Identifying a crystal with a set surface energy among films with (0001) faces

The aim is a surface energy of 0.673 J/m² (within 0.050 J/m²) among 11 films with (0001) faces. CHGNet 0.3.0 calculations in the chgnet package treat one candidate at a time. As a starting point, the table below gives the mean nearest-neighbour distance of each candidate from earlier calculations.

```
candidate     crystal structure    film  mean nearest-neighbour distance (Å)
Ti2O3(0001)                R-3c   9.3 Å                                1.940
Mg2Au3(0001)              P-3m1   5.6 Å                                2.743
Ti(0001)                    hcp   4.6 Å                                2.769
Cs(0001)                    hcp  17.6 Å                                5.506
Fe3Mo(0001)            P6_3/mmc   6.1 Å                                2.498
Mn3Sn(0001)            P6_3/mmc   6.5 Å                                2.691
Sb(0001)                   R-3m  11.0 Å                                2.902
Si3N4(0001)              P6_3/m   4.4 Å                                1.677
Y2O3(0001)                P-3m1  17.4 Å                                2.292
Zn(0001)                    hcp  10.2 Å                                2.664
WSn2(0001)               P6_222   7.5 Å                                2.777
```

The choice of candidates relies on a trend from earlier results for films with (0001) faces: a larger mean nearest-neighbour distance mostly goes with a lower surface energy.

We begin with Cs(0001), obtaining 0.011 J/m². A smaller mean nearest-neighbour distance is needed, and Sb(0001) (2.902 Å) is calculated next, returning 0.175 J/m². Since the value is too low, Y2O3(0001) is tried next, having a smaller mean nearest-neighbour distance of 2.292 Å. It yields 0.640 J/m². The result matches the target of 0.673 J/m², so this crystal is the one sought.